Tuning the maximum zone-centre phonon frequency without LO shift of MgZn (CsCl type) through the pressure

Using UPET 0.3.1 with PET-MAD-S 1.6, we search for the pressure at which the maximum zone-centre phonon frequency without LO shift of MgZn (CsCl type) equals 240 cm⁻¹ to within 2 cm⁻¹. Keep in mind that runs are possible at 0, 2.5, 5 and 7.5 GPa and at no other settings.

The first run, at 0 GPa, gives 224 cm⁻¹. Since the first run sat at an extreme setting and gave too low a value, only one direction is left to search. The next run used 2.5 GPa. It gave 241 cm⁻¹. This is within the tolerance, so the search ends here. If we interpolate between the runs, the value 240 cm⁻¹ itself lies at about 2.35 GPa.